A crystal with an electron affinity of 2.2 eV, within a tolerance of 0.1 eV, is sought among 15 films with (010) faces that contain tin. Calculations are performed one crystal at a time, with r2SCAN in the unnamed plane-wave code.

The table below lists the mean nearest-neighbour distance of the candidates, as determined in earlier calculations.

```
candidate         crystal structure    film  mean nearest-neighbour distance (Å)
GeSnSb2Te5(010)                  Cm   6.2 Å                               2.7818
SrSnS3(010)                    Pnma   3.9 Å                               2.4930
Na6ZnSn2(010)                  C2/m   5.5 Å                               2.8373
Cu2SnTe3(010)                  Imm2   6.4 Å                               2.5584
Ge2SnTe2S(010)                   Cm   8.4 Å                               2.5869
Ag2SnTe2Se(010)              Cmc2_1  20.1 Å                               2.6789
Ti2GeSnO8(010)                 Immm   9.8 Å                               1.8965
MgSn2Pb2Se5(010)               Imm2  12.0 Å                               2.7536
SrSnS2(010)                  P2_1/c  17.5 Å                               2.6865
SnPb4Te2S3(010)                I4mm   6.2 Å                               2.7761
Mg2SnS3(010)                   Immm  13.7 Å                               2.6246
ZnSnAsP(010)                     Cc   8.1 Å                               2.4139
Sn2Te5(010)                    C2/m  10.7 Å                               2.8599
SiGeSnN4(010)                P2_1/m   4.7 Å                               1.7608
SnSiO4(010)                    Cmmm  15.9 Å                               1.8390
```

Among films with (010) faces that contain tin, a larger mean nearest-neighbour distance has mostly been found together with a smaller electron affinity in earlier results, and the search is guided accordingly.

SnPb4Te2S3(010) was calculated first and yielded 3.0 eV.

As the last result is too high, Na6ZnSn2(010), with a larger mean nearest-neighbour distance (2.8373 Å), was calculated next and gave 2.2 eV.

This is within the tolerance of the target, so this crystal is the one sought, and the search was ended after two runs.